Crystals of four elements screened for a prescribed effective electron mass

The aim is to identify which of 15 crystals of four elements has an effective electron mass of 1.773 mₑ within 0.050 mₑ. Candidates are calculated one after another with AM05 in SIESTA 5.4.2. The crystal structures used here had been relaxed beforehand with PBE.

Below, each candidate is listed with its band gap from earlier calculations.

| candidate | structure | band gap (eV) |
|---|---|---|
| SrAl2SnO6 | R32 | 0.596 |
| Sc3Al2BN6 | P3m1 | 2.670 |
| ZrTiPb2O6 | P4/mmm | 1.659 |
| LiPb2IO6 | Fm-3m | 2.044 |
| NbSbH2O6 | R-3 | 1.930 |
| TiAl2PbO6 | I-42m | 0.999 |
| Sc3AlGa2N6 | Cm | 2.446 |
| Zr2HfSiO8 | Cmmm | 2.292 |
| HfSiSn2O8 | Immm | 1.685 |
| K2NbSbO6 | Fm-3m | 1.740 |
| LaYAl2O6 | I-42m | 3.606 |
| Ge2Sn2Te3Se | Cm | 0.468 |
| LaLuAl2O6 | R32 | 4.892 |
| GaHgTeSe | C2 | 1.122 |
| AlGa2In2N5 | C222_1 | 0.765 |

Earlier results for crystals of four elements show that those with a larger band gap mostly have a larger effective electron mass. This is used to guide the choice of candidates.

The search starts with Ge2Sn2Te3Se, which gives 0.220 mₑ. This result is below the target, so a crystal with a larger band gap is taken next: LaLuAl2O6, whose band gap is 4.892 eV. It gives 1.792 mₑ. The target is thereby met within the tolerance, and this crystal is taken as the one looked for.